Screening films with (110) faces for a target ionisation energy

Which of 11 films with (110) faces has an ionisation energy of 3.60 eV, within 0.20 eV? The ionisation energy is calculated with PBEsol in the unnamed code for one candidate at a time. Band gap from earlier calculations, by candidate:

| candidate | crystal structure | film | band gap (eV) |
|---|---|---|---|
| Ca2Ge3O8(110) | C2/m | 15.4 Å | 3.018 |
| Sn3TeSe3S2(110) | – | 8 Å, Te at the surface | 0.387 |
| K2O(110) | antifluorite | 6.7 Å | 1.048 |
| LaSO(110) | Cmce | 8.0 Å | 1.905 |
| Ba2YNbO6(110) | Fm-3m | 8.9 Å | 2.396 |
| ZnBeTe2(110) | I-42d | 4.1 Å | 2.550 |
| ScN(110) | zinc blende | 6.8 Å | 1.598 |
| ThCl4(110) | I4_1/amd | 11.9 Å | 3.703 |
| Ga2InN3(110) | – | 10 Å, In at the surface | 0.190 |
| LiCl(110) | rock salt | 3.6 Å | 5.255 |
| SiGeO4(110) | C222_1 | 5.0 Å | 4.307 |

Among films with (110) faces, a larger band gap mostly goes with a higher ionisation energy, according to earlier results. The search uses this.

Candidate 1, K2O(110): ionisation energy 2.56 eV.

The value is too low. ScN(110), with a larger band gap of 1.598 eV, comes next and gives 3.66 eV.

This crystal is the one sought. Search complete.